To find the share of Al replaced by In that brings the mean nearest-neighbour distance of AlGaO3 (R-3) to 1.9758 Å within 0.0060 Å, runs with MACE-MPA-0 in MACE are made at several settings. Runs could be performed at 0, 25, 50, 75 and 100 % and at no other settings.

At 0 %, the first run yields 1.8965 Å.

With the first run placed at the extreme end of the range and its result too low, the search could only move in one direction. 25 % was therefore tried next, giving 1.9209 Å.

By a linear estimate from the last two runs, the target lies at about 81 %. At 75 %, the nearest setting available, the value is 1.9748 Å.

The result falls within the tolerance, which concluded the search.